At which share of N replaced by C does the lattice parameter c of TaW2N3 (Amm2) reach 7.658 Å, within 0.006 Å? Calculations with r2SCAN in VASP 6.6.1 answer this. Runs can only be done at 0, 16.7, 50, 83.3 and 100 %. Nothing in between is available.

The first run, at 50 %, gives 7.751 Å. Too high so far, and one run alone gives no direction. At 83.3 %, the second run yields 7.783 Å.

The value moved away from the target. Turning to the other side, at 16.7 %, gives 7.675 Å. A straight line through the two latest runs crosses the target at about 6 %. The run at 0 %, nearest to this, gives 7.646 Å. Settings 0 % and 16.7 % are neighbours, and their results enclose 7.658 Å. Both miss the tolerance. The best available choice is 0 %, giving 7.646 Å, while a straight line between the two results crosses the target at about 7 %.